For ScAlIn2O6 (R3), we search for the biaxial strain in the (10-10) plane that brings the density to 5.713 g/cm³ within 0.010 g/cm³. Each run is a PBEsol calculation in VASP 6.6.1. Keep in mind that calculations can be run only at -1.2, 0, +1.2 and +2.4 %, so the answer has to be one of these settings.

We start at 0 % and obtain 5.876 g/cm³. The result so far is too high, and stretching a crystal usually lowers its density. On that basis the search continues with +1.2 %, which returns 5.792 g/cm³. A straight line through the last two runs reaches the target at about +2.3 %. The nearest available setting is +2.4 %, which gives 5.708 g/cm³. That is close enough to the target of 5.713 g/cm³, and the search stops after three runs.

The table below lists all of the runs described above, in the order in which they were made.

```
strain (%)	density (g/cm³)
0	5.876
1.2	5.792
2.4	5.708
```